The question is which biaxial strain in the (0001) plane gives HgCdSe2 (P3m1) a mean nearest-neighbour distance of 2.6669 Å, within a tolerance of 0.0010 Å. Each step is a calculation with r2SCAN, carried out in VASP. Runs are available at -1, -0.5, 0, +0.5 and +1 % and at no other settings.

The search begins at +1 %, where the result is 2.6770 Å. It is known that stretching a crystal usually moves its atoms apart. Since the value found so far is too high, the search shifts accordingly to +0.5 %, where the result is 2.6718 Å.

A straight line through the last two runs reaches the target at about +0.03 %. The nearest available setting is 0 %, which gives 2.6669 Å. That is within the tolerance, so the search ends there, after three runs.